# Determination of the pressure that gives Hf3Al3C5 (P6_3/mmc) the required lattice parameter c

The pressure is varied until the lattice parameter c of Hf3Al3C5 (P6_3/mmc) equals 27.2177 Å to within 0.0100 Å. Each run is a calculation with SevenNet-0 in SevenNet 0.13.0. The set of admissible settings is restricted to 0, 2, 4 and 6 GPa.

The search begins at 0 GPa, where the result is 27.5112 Å. At this stage the result is too high. It is known that pressure usually shortens the lattice parameters. The search therefore moves to 4 GPa, where the calculated value is 27.3037 Å. A straight line through the last two runs reaches the target at about 5.7 GPa. The nearest available setting is 6 GPa, which gives 27.2119 Å. The deviation from 27.2177 Å is within the tolerance. The search is therefore complete after three runs.